Finding a crystal with a target formation energy among crystals that contain magnesium

The task is to pick out, from 11 crystals that contain magnesium, one that has a formation energy of −0.45 eV/atom within 0.09 eV/atom. We calculate the formation energy for a single candidate at a time with HSE06, run in VASP. Earlier calculations have already provided the volume per atom for every candidate, as shown in the table below.

```
candidate	volume per atom (Å³)
MgVSe2 (C2/m)	19.674
MgAs4 (P2_1/c)	23.268
MgZn3Se4 (P-4m2)	23.889
MgGeO3 (Cmcm)	9.057
La2MgSiO6 (R-3)	10.980
MgZn2Al3Sb3Te3 (Cm)	29.914
Mg2AlCuTe4 (I-42m)	30.599
MgScNO (P4/mmm)	10.553
MgVO2 (C2/m)	9.607
MgAg2SnTe3S (Cc)	31.015
NaMg4As2P (P4/mmm)	23.530
```

For crystals that contain magnesium, earlier results suggest that a larger volume per atom usually goes together with a higher formation energy. This gives us a useful hint about which candidate to try next.

A first calculation for MgGeO3 gives −2.11 eV/atom. This is too low, so we next try a crystal with a larger volume per atom: NaMg4As2P, whose volume per atom is 23.530 Å³. It gives −0.66 eV/atom. A linear estimate from the last two results gives a volume per atom of about 25.626 Å³. The closest remaining candidate is MgZn3Se4, at 23.889 Å³. The result is −1.00 eV/atom. The result for MgZn3Se4 has moved away from the target, against our rule of thumb, which shows that the volume per atom is not all that matters. We continue the search from here. Since the result is too low, the next candidate should have a larger volume per atom. Mg2AlCuTe4, at 30.599 Å³, gives −0.76 eV/atom. The result is too low. Following our rule, we turn to MgAg2SnTe3S, which has a larger volume per atom of 31.015 Å³, and obtain −0.47 eV/atom. Since this result falls within the tolerance, we have found the crystal that matches −0.45 eV/atom, after five runs.